Screening films with (110) faces for a set value of ionisation energy

The search concerns 17 films with (110) faces. The aim is to find one with an ionisation energy of 7.186 eV ± 0.200 eV, calculating the candidates one at a time with PBE in CP2K. The structures used here are those obtained by relaxation with PBEsol. The table lists the band gap of each candidate, taken from earlier calculations.

```
candidate      crystal structure                     film  band gap (eV)
AlSb(110)            zinc blende                   13.1 Å          0.652
MgO(110)                       –  10 Å, Mg at the surface          2.032
YSc3InN5(110)               I4mm                    4.6 Å          0.880
BP(110)              zinc blende                   11.2 Å          0.266
GaInP2(110)                I-42d                    8.0 Å          1.326
LiAsSe2(110)                C2/m                   10.8 Å          0.532
LaH3(110)                  Fm-3m                    5.8 Å          0.652
NaI(110)               rock salt                    6.8 Å          2.951
SrCaPBr(110)              P4/mmm                    6.1 Å          1.248
Ge(110)                     Ia-3          7.4 Å, H-capped          0.564
Ga5B2N7(110)                   –   11 Å, B at the surface          1.323
HfSiO4(110)             I4_1/amd                    9.3 Å          4.461
TiO2(110)               I4_1/amd                    6.7 Å          2.238
NbGaO4(110)                 C2/m                   10.8 Å          3.363
ZrO2(110)               I4_1/amd                    7.1 Å          3.301
NaLiCl2(110)              P4/mmm                   10.7 Å          5.447
Cs2NiO2(110)              I4/mmm                   12.3 Å          1.155
```

In earlier results for films with (110) faces, the band gap and the ionisation energy mostly rise together: a larger band gap comes with a higher ionisation energy. The search uses this. NaI(110) is calculated first and gives an ionisation energy of 5.386 eV. The value lies below the target. Next comes HfSiO4(110), which has a larger band gap, namely 4.461 eV, and gives 7.914 eV. Since the value is too high, the search moves to a smaller band gap. NbGaO4(110), with 3.363 eV, gives 7.248 eV. This is the crystal sought. The search ends after three runs.